You want to know what biaxial strain in the (10-10) plane brings the maximum zone-centre phonon frequency without LO shift of Ga2CS (P3m1) to 601.33 cm⁻¹, give or take 1.00 cm⁻¹. I find out with PBEsol in VASP. Keep in mind that the setup allows 0, +1.2, +2.4 and +3.6 % and nothing else.

My first run is at 0 %. It gives 621.81 cm⁻¹.

The first run was made at an extreme of the available settings, and the value obtained was too high. Only the settings on one side therefore remain, and +1.2 % is taken next. It gives 610.30 cm⁻¹.

Drawing a straight line through the last two results, I expect the target near +2.1 %. I run the nearest available setting, +2.4 %, and get 600.82 cm⁻¹.

This meets the target 601.33 cm⁻¹ within the tolerance, so no further runs are needed.